# Searching crystals of space group Pbcn for a target band gap

This search goes through 10 crystals of space group Pbcn to find one with a band gap of 5.90 eV within 0.20 eV. Candidates are calculated one by one using HSE06@PBE in GPAW. All structures used here were first relaxed with PBEsol. We already know the mean atomic mass of all candidates. Here it is:

| candidate | mean atomic mass (u) |
|---|---|
| ZnF2 | 34.5 |
| SnO2 | 50.2 |
| La2O3 | 65.2 |
| Y2O3 | 45.2 |
| MgNb2O6 | 34.0 |
| Ga2O3 | 37.5 |
| ZrS2 | 51.8 |
| TaAlO4 | 45.3 |
| ZrSe2 | 83.1 |
| ZrO2 | 41.1 |

We can use a trend from earlier results here. For crystals of space group Pbcn, those with a higher mean atomic mass mostly have a smaller band gap. Our first candidate, ZnF2, gives a band gap of 6.19 eV. Since the result is too high, the next candidate should have a higher mean atomic mass. We take ZrO2 (41.1 u) and get 5.81 eV. That matches the target within the tolerance, and the search ends with this crystal.